For Zn2SiSnO6 (R3), we search for the biaxial strain in the (0001) plane that gives a volume per atom of 10.76 Å³ within 0.03 Å³, calculating each setting with PBE in VASP. Keep in mind that calculations are available only at 0, +1, +2 and +3 %, so the answer has to be one of these settings.

The first run, at 0 %, gives 10.62 Å³. So far the result is too low. Recall that stretching a crystal usually gives it more volume. Following that, we try +2 % next and obtain 10.96 Å³. From the last two runs, a linear estimate gives roughly +0.8 %. The closest available choice is +1 %, where we find 10.78 Å³. That is within the tolerance, which ends the search after three runs.

The following table gathers every run from the steps above, in the order they were made.

```
strain (%)  volume per atom (Å³)
0                          10.62
2                          10.96
1                          10.78
```